Which of 9 crystals that contain lead has a minimum direct gap of 1.97 eV, within 0.02 eV? The minimum direct gap is calculated with PBE+U in SIESTA, one candidate at a time. A separate method, r2SCAN, was used to relax the structures first.

The mean atomic mass of each candidate is known in advance, as the table shows:

| candidate | structure | mean atomic mass (u) |
|---|---|---|
| SnPbO3 | cubic perovskite | 75 |
| Sr2TiPbO6 | P4/mmm | 53 |
| ZrSn2Pb3O9 | Cmmm | 73 |
| ZrTiPb2O6 | Fm-3m | 65 |
| PbZrO3 | cubic perovskite | 69 |
| HfPbO3 | cubic perovskite | 87 |
| ZrTi2Pb3O9 | Cmmm | 64 |
| PbTiO3 | cubic perovskite | 61 |
| ZrHf2Pb3O9 | Cmmm | 81 |

Among crystals that contain lead, a higher mean atomic mass usually goes with a larger minimum direct gap. The search uses this as a guide.

First up is ZrSn2Pb3O9, with a result of 2.66 eV. This is above the target. A candidate with a lower mean atomic mass should help, and PbTiO3 has one, at 61 u. Its result is 1.96 eV. That makes this crystal the answer. It took two runs to find it.